We calculate the volume per atom of 14 crystals of space group R3m that contain arsenic one by one with r2SCAN+D3(BJ) in VASP until one reaches 25.550 Å³ within 0.400 Å³. We already know the mean atomic mass of all candidates, as the following table shows.

```
candidate    mean atomic mass (u)
Al4In3As3P4                    57
GePbAs2                       107
SbAs                           98
In5As2P3                       82
AsP                            53
ScAsTeSe2                      81
GaAlAs2                        62
SnPbAs2                       119
AlIn4Sb2As3                    95
AlIn3As4                       84
Al3In2As5                      69
SiPbAs2                        96
Al2AsP                         40
AlIn4As3P2                     77
```

Among crystals of space group R3m that contain arsenic, a higher mean atomic mass mostly goes with a larger volume per atom, according to earlier results. The search uses this to pick candidates. The first candidate is Al4In3As3P4, and its volume per atom comes out at 23.342 Å³. The last value lies below the target, so the next candidate needs a higher mean atomic mass. We choose Al3In2As5 (69 u), which gives 24.650 Å³. The linear estimate through the last two points is a mean atomic mass of 77 u. The nearest candidate still open is AlIn4As3P2, with 77 u. The result is 25.838 Å³. The result identifies this crystal as the one sought, which completes the search.